This search uses PBE in the unnamed plane-wave code to find out at which thickness of a film with (11-20) faces the band gap of InCuO2 (R-3m) comes to 0.205 eV, within 0.002 eV. For this, the options are 5, 6.7, 8.4 and 10.1 Å, with nothing outside that list.

We start at 6.7 Å, which gives 0.295 eV. The value is too high so far. One run is not enough to tell which direction helps, so we try 5 Å next, which gives 0.327 eV. That step went the wrong way. At 8.4 Å, on the other side, the result is 0.211 eV. Right direction, but still short of the target. The next run is further along, at 10.1 Å, and gives 0.206 eV. That falls within tolerance, which finishes the search in four runs.